Selection of a crystal with a target formation energy from crystals of space group R3m that contain nitrogen

Among 12 crystals of space group R3m that contain nitrogen, a crystal is sought whose formation energy equals -0.43 eV/atom to within 0.04 eV/atom. Candidates are calculated one after the other with HSE06 in the unnamed code. The following table lists the volume per atom of the candidates, taken from earlier calculations.

```
candidate    volume per atom (Å³)
AlGa4P4N                     18.3
In5As2PN2                    22.3
ZrTaCN                       11.5
Cu4SeC4S3N4                  18.6
Cu4Se3C4SN4                  19.8
AlGa4Sb4N                    25.1
Ga3In2N5                     13.0
AlGa4As4N                    20.3
Ga5As2PN2                    17.5
AlGaIn2N4                    13.1
TaMoCN                       10.6
TaNbCN                       10.9
```

For crystals of space group R3m that contain nitrogen, earlier results indicate that the formation energy is mostly higher where the volume per atom is larger. The choice of the next candidate follows this.

A first calculation for AlGa4Sb4N yields -0.02 eV/atom. The result lies above the target. Moving to a smaller volume per atom, the next candidate is AlGa4As4N, at 20.3 Å³, and it gives -0.34 eV/atom. A straight line through the last two results puts the target at a volume per atom of about 18.9 Å³. Cu4SeC4S3N4 comes nearest among those left, at 18.6 Å³. It gives 0.13 eV/atom. For Cu4SeC4S3N4, the result deviates further from the target, which the rule of thumb does not predict. Factors other than the volume per atom evidently contribute, and the search continues. With the value too high, ZrTaCN is chosen next for its smaller volume per atom of 11.5 Å³. Its result is -1.22 eV/atom. This is too low, so a crystal with a larger volume per atom is taken next: AlGa4P4N, whose volume per atom is 18.3 Å³. It gives -0.45 eV/atom. The result matches the target of -0.43 eV/atom, so this is the crystal that was looked for.